The task is to find which of 8 crystals that contain cadmium has a minimum direct gap of 1.8 eV, to within 0.1 eV. Calculations with HSE06 in VASP 6.6.1 give the minimum direct gap of one candidate at a time. A prior relaxation with PBEsol supplies the crystal structures for these calculations. We already know the mean atomic mass of every candidate and list it below.

```
candidate	structure	mean atomic mass (u)
TiCdAsP	R3m	66.54
CdHg2Te3	Cm	149.40
Cd2As3I	C2/c	96.08
Cd4PbTe4Se	R3m	124.62
Cd3Te2Se	Imm2	111.90
ZnCdHgTe3	Imm2	126.86
Cd2PbS3	Imm2	88.03
Na6CdCl8	Fm-3m	35.60
```

For crystals that contain cadmium, earlier results link a higher mean atomic mass to a smaller minimum direct gap in most cases, and the search relies on this link.

The search starts with Cd2PbS3, whose minimum direct gap comes out at 2.6 eV. The value lies above the target, and Cd3Te2Se, with a higher mean atomic mass of 111.90 u, comes next. The calculation yields 1.4 eV. From the last two results, a linear estimate places the target at a mean atomic mass of about 103.94 u. We choose Cd2As3I, whose mean atomic mass of 96.08 u is nearest, and obtain 1.8 eV. With this result, the search has found the crystal it looks for.